Target Debye temperature: a search among crystals that contain carbon

Among 10 crystals that contain carbon, we want one whose Debye temperature is 846.3 K, within 20.0 K. The Debye temperature is calculated for each candidate in turn, with PBEsol in VASP. We already have the mean atomic mass for all candidates, as shown in the table.

| candidate | structure | mean atomic mass (u) |
|---|---|---|
| GeSn5C6 | P31m | 61.5 |
| ZrMoC2 | P-6m2 | 52.8 |
| MgScInC2 | P-4m2 | 41.6 |
| V4CN3 | Pm-3m | 32.2 |
| SiC | rock salt | 20.0 |
| ScNbC2 | R-3m | 40.5 |
| TaV2CN2 | P3m1 | 53.8 |
| HfTi2C3 | Immm | 51.7 |
| ZrTi3C4 | Pm-3m | 35.4 |
| Hf4CN | Cmmm | 123.3 |

Earlier results for crystals that contain carbon show that a higher mean atomic mass mostly goes with a lower Debye temperature. We use that to guide the choice. We start with TaV2CN2. Its Debye temperature is 744.8 K. That is too low, so we move to a crystal with a lower mean atomic mass: MgScInC2, at 41.6 u. It gives 395.3 K. The result for MgScInC2 goes the opposite way from what the rule of thumb suggests. Clearly more than mean atomic mass is at play here. We keep going. Since the value is too low, we try SiC, which has a lower mean atomic mass of 20.0 u. Result: 1190.2 K. A straight line through the last two results puts the target at a mean atomic mass of about 29.3 u. Of the crystals left, V4CN3 comes nearest, at 32.2 u, and it gives 921.0 K. From the last two runs, a linear estimate suggests a mean atomic mass near 35.6 u. ZrTi3C4 is closest among the rest at 35.4 u, and it comes out at 854.7 K. This crystal fits the requirement, which wraps up the search after five runs.